The question here is which of 11 crystals that contain tin has a band gap of 1.5 eV, within 0.1 eV. The band gap was calculated with WC in Quantum ESPRESSO, for one candidate at a time. All structures were taken from an earlier relaxation with PBEsol. The table below lists the mean atomic mass of each candidate, which is already known.

| candidate | mean atomic mass (u) |
|---|---|
| SnPb3Te4 (R3m) | 156.34 |
| SiGeSn2O8 (Pm) | 38.84 |
| Sn3Te2Se (I4/mmm) | 115.05 |
| ZnSnO3 (R3c) | 46.42 |
| SnPb3Te2Se2 (Cm) | 144.18 |
| Pt2Sn3 (P6_3/mmc) | 149.26 |
| GeSnO4 (Cmmm) | 42.56 |
| SrSnO3 (cubic perovskite) | 50.87 |
| SiSn (Cm) | 73.40 |
| SnSiO4 (C2) | 35.13 |
| SnS (Pnma) | 75.38 |

Among crystals that contain tin, a higher mean atomic mass mostly goes with a smaller band gap, according to earlier results. This guides which candidate to try next. For the first candidate, SnS, the calculation yields a band gap of 0.6 eV. The result falls short of the target, which points to a crystal with a lower mean atomic mass. For SnSiO4, with 35.13 u, the value is 3.0 eV. A straight line through the last two results puts the target at a mean atomic mass of about 60.29 u. Of the candidates left, SrSnO3 comes nearest (50.87 u), and it gives 1.3 eV. A linear estimate from the last two results places the target near a mean atomic mass of 49.02 u. The closest remaining candidate is ZnSnO3, at 46.42 u, which gives 1.2 eV. For ZnSnO3, the value moved away from the target instead of toward it. Clearly the mean atomic mass is not the only factor, but the search goes on. Since the result is too low, we moved to a lower mean atomic mass and calculated SiGeSn2O8 (38.84 u), obtaining 1.4 eV. This crystal satisfies the target of 1.5 eV, which ends the search.